Screening crystals that contain tungsten for a specified mean nearest-neighbour distance

The mean nearest-neighbour distance of 11 crystals that contain tungsten is calculated one candidate at a time, with PBEsol in GPAW, until one reaches 2.156 Å within 0.020 Å. The following table gives the known mean atomic mass of each candidate.

| candidate | structure | mean atomic mass (u) |
|---|---|---|
| Re7W3 | P3m1 | 185.5 |
| AuW | CsCl type | 190.4 |
| WMo2 | Cmmm | 125.2 |
| WMoN2 | P-6m2 | 77.0 |
| Ta3Nb4WC4 | P3m1 | 95.5 |
| LuWAs3 | R-3c | 116.7 |
| NiW3 | Fm-3m | 152.6 |
| Al6Pt6W | Cm | 116.6 |
| Cu2PtW | P4/mmm | 126.5 |
| WMoO6 | Fm-3m | 47.0 |
| WMo2 | CdI2 type | 125.2 |

Within crystals that contain tungsten, earlier results show mean atomic mass and mean nearest-neighbour distance mostly rising together, a higher mean atomic mass with a larger mean nearest-neighbour distance. This guides the search.

1. First candidate: WMo2 (CdI2 type). Its mean nearest-neighbour distance comes out as 2.715 Å.
2. The value lies above the target, so WMoO6 is chosen for its lower mean atomic mass, 47.0 u. It yields 1.893 Å.
3. The last two results, joined by a straight line, suggest a mean atomic mass of about 72.0 u. The nearest candidate still available is WMoN2 at 77.0 u. It gives 2.162 Å.

This meets the target within the tolerance, so the search ends here with this crystal.